## Finding the strain along [11-20] under uniaxial stress that gives Al2Ga2AsN3 (P3m1) a chosen uniaxial stress

For Al2Ga2AsN3 (P3m1), we search for the strain along [11-20] under uniaxial stress that brings the uniaxial stress to 2.136 GPa, accepting any result within 0.300 GPa. All runs use PBE in VASP 6.6.1. Runs are available at -2, -1, +1 and +2 % and at no other settings.

A first calculation at -2 % returns -2.963 GPa.

The value obtained so far is too low. Since more stretching needs more tensile stress, the next run uses +1 %, which gives 2.028 GPa.

This is within the tolerance, so the search is complete.